Among 11 crystals of three elements, we look for one with an effective electron mass of 0.09 mₑ, to within 0.02 mₑ. Each candidate is calculated in turn, with PBEsol in GPAW.

For reference, these are the minimum direct gaps of the candidates from earlier calculations.

| candidate | structure | minimum direct gap (eV) |
|---|---|---|
| TaAl3O7 | C222_1 | 2.97 |
| RuAsP | Pmn2_1 | 0.84 |
| Mg3Se2S | P3m1 | 2.56 |
| Ba3PbS4 | Pm-3m | 1.63 |
| KAgCl2 | P4/mmm | 2.70 |
| KBrO4 | I4_1/a | 3.12 |
| KAgI2 | P-3m1 | 2.28 |
| Zr3SnO8 | Amm2 | 3.12 |
| CaCu2Se2 | P-3m1 | 0.66 |
| AlBN2 | R3m | 3.82 |
| Mg3Zn5O8 | Cm | 1.42 |

The choice is guided by earlier results for crystals of three elements, in which those with a larger minimum direct gap mostly have a larger effective electron mass. The first candidate, Mg3Zn5O8, comes out at 0.22 mₑ. Above the target, so we choose RuAsP, whose minimum direct gap of 0.84 eV is smaller, and obtain 0.69 mₑ. The result for RuAsP moved away from the target, against the rule of thumb, so the minimum direct gap is not all that counts. We carry on with the search. Since the result is above the target, we pick CaCu2Se2, with a smaller minimum direct gap of 0.66 eV. Result: 0.10 mₑ. This is the crystal we were looking for, found after three runs.